Ti2SiSnO8 (Pmmm): the pressure at which a target lattice parameter a is reached

Sought is the pressure at which Ti2SiSnO8 (Pmmm) has a lattice parameter a of 2.9156 Å (within 0.0020 Å). Calculations with PBEsol in VASP are used for this. The runs are restricted to 0, 4, 8 and 16 GPa.

The first run is made at 0 GPa, and 2.9356 Å is obtained. Because pressure usually shortens the lattice parameters, a value that is too high indicates on which side the next setting should lie. The setting 4 GPa was taken and yielded 2.9256 Å. The linear estimate from the last two runs is about 8.0 GPa. At 8 GPa, the closest setting available, 2.9160 Å is obtained. This result is accepted, as it falls within the tolerance of the target. The search required three runs.

A complete list of the runs described above is given in the following table, in order of execution.

```
pressure (GPa),a (Å)
0,2.9356
4,2.9256
8,2.9160
```